### Share of Pb replaced by Sn as a route to a target volume per atom in PbF2 (fluorite)

The question is at which share of Pb replaced by Sn the volume per atom of PbF2 (fluorite) reaches 17.1 Å³, within 0.1 Å³. Calculations with PBEsol in VASP answer it. Calculations are available only at 0, 25, 50, 75 and 100 %, so the answer must be chosen from these settings.

In the first run, at 50 %, the value obtained is 16.6 Å³.

This is too low, and one run does not show which way to go, so a second run follows at 0 %. It gives 17.1 Å³. The target of 17.1 Å³ is thereby reached within the tolerance, after two runs in total.